# Which of the films that contain nitrogen meets a target work function

The aim is to find, among 10 films that contain nitrogen, one with a work function of 3.021 eV, give or take 0.060 eV. Candidates are calculated one by one with PBEsol in VASP 6.6.1.

For every candidate, earlier calculations provide the mean nearest-neighbour distance, listed below.

```
candidate      crystal structure                    film  mean nearest-neighbour distance (Å)
ZrN(110)               rock salt                   4.8 Å                                2.210
Ti2TaWN2(110)               P4mm                   4.3 Å                                2.001
VWN2(100)                   Imm2                   5.6 Å                                2.012
HfTiN(100)                Pmn2_1                   9.4 Å                                2.059
Ti8CN3(100)                 Cmmm                  10.4 Å                                2.039
Ca2N(11-20)                    –  9 Å, Ca at the surface                                2.264
MoN(11-20)               WC type                   4.3 Å                                2.073
ZrTi2N3(010)                Immm                   6.5 Å                                2.088
ZrTiN(100)                Pmn2_1                   7.9 Å                                2.051
HfTi4N5(010)                Immm                   6.4 Å                                2.069
```

Previous results for films that contain nitrogen point to a simple pattern. Where the mean nearest-neighbour distance is larger, the work function is mostly smaller, and the search follows that.

Candidate one is Ti2TaWN2(110), and it gives 3.912 eV.

Too high, so the next pick has a larger mean nearest-neighbour distance. That is ZrTi2N3(010), at 2.088 Å, and it comes out at 2.728 eV.

A straight line through the last two results puts the target at a mean nearest-neighbour distance of about 2.066 Å. Of the crystals left, HfTi4N5(010) comes nearest, at 2.069 Å, and gives 2.776 eV.

The result is below the target. Moving to a smaller mean nearest-neighbour distance, we try Ti8CN3(100) (2.039 Å), which gives 3.507 eV.

Using a linear estimate, a mean nearest-neighbour distance of about 2.059 Å should hit the target. The best match left is HfTiN(100), with 2.059 Å, and its result is 3.292 eV.

Result: no crystal found. The expected mean nearest-neighbour distance is somewhere between 2.059 Å and 2.069 Å, going by the data so far and the rule used to pick candidates. No untried candidate lies in that interval. For reference, the closest value came from HfTi4N5(010): 2.776 eV.